For HgSe (zinc blende), the biaxial strain in the (001) plane that gives a volume per atom of 28.39 Å³, within 0.02 Å³, is sought with LDA calculations in CP2K 2026.2. Available settings for runs: -1.2, 0, +1.2 and +2.4 %, and none in between.

A first calculation at 0 % yields 28.15 Å³. So far the result is too low, and stretching a crystal usually gives it more volume. The search therefore moves to +1.2 %: 28.28 Å³. A straight line through the last two runs reaches the target at about +2.2 %. The nearest available setting, +2.4 %, gives 28.39 Å³. The result lies within tolerance, and the search is complete after three runs.